The question is which pressure gives ZrC (NiAs type) a lattice parameter c of 5.2975 Å, to within 0.0080 Å. I answered it with r2SCAN calculations in the unnamed plane-wave code. Runs are only available at 0, 5, 10 and 15 GPa.

Starting at 0 GPa: 5.3165 Å. Since pressure usually shortens the lattice parameters and the value so far is too high, 10 GPa is the next setting to try. It gives 5.2382 Å. 0 GPa and 10 GPa bracket the target, so 5 GPa is next. It gives 5.2759 Å. 0 GPa and 5 GPa sit next to each other and their results straddle 5.2975 Å, but both fall outside the tolerance. The nearer one is 0 GPa, at 5.3165 Å. A linear estimate between them gives roughly 2.3 GPa.